### The biaxial strain in the (010) plane at which SrTiAl2O6 (Imm2) reaches a given density

The question here is what biaxial strain in the (010) plane brings the density of SrTiAl2O6 (Imm2) to 4.57 g/cm³, within 0.01 g/cm³. Runs with PBE in GPAW 26.7.0 are used to find it. Calculations exist at -3, -2, -1 and 0 %. Settings in between were not run.

A first run is made at 0 %. It gives 4.52 g/cm³. The current value is too low, and stretching a crystal usually lowers its density. The search therefore moves to -2 %, which gives 4.60 g/cm³. From a straight line through the last two points, the target lies at about -1.3 %. The run at -1 %, which is closest to that, gives 4.57 g/cm³. This is within the tolerance, and the search ends after three runs.